Calculations with PET-MAD-S 1.6 in UPET are used to find the share of S replaced by Se at which ZrS2 (P2_1/c) has a volume per atom of 22.27 Å³, to within 0.20 Å³. No settings other than 0, 37.5, 62.5, 75 and 100 % were considered in the runs.

A first run at 62.5 % gives 22.82 Å³. The value exceeds the target, but the direction of change cannot be told from a single run. A further run at 37.5 % gives 22.17 Å³.

With this, the tolerance is satisfied. In total, two runs were made. An interpolation between the runs gives about 41.3 % as the setting for exactly 22.27 Å³.